Sought: the biaxial strain in its plane at which WSeS (single layer) has a mean nearest-neighbour distance of 2.4329 Å, within 0.0006 Å. Calculations with PBEsol in Quantum ESPRESSO. Only the settings -1, -0.5, 0, +0.5 and +1 % are available for runs.

At +1 % the value is 2.4436 Å. 0 % comes next, because the value is too high and stretching a crystal usually moves its atoms apart. It yields 2.4380 Å.

By a straight line through the last two runs, the target lies at about −0.91 %. Run at −1 %, the nearest available: 2.4326 Å. The search is complete after three runs, as this result lies within tolerance.

Runs in chronological order:

<table>
<tr><th>strain (%)</th><th>mean nearest-neighbour distance (Å)</th></tr>
<tr><td>1</td><td>2.4436</td></tr>
<tr><td>0</td><td>2.4380</td></tr>
<tr><td>−1</td><td>2.4326</td></tr>
</table>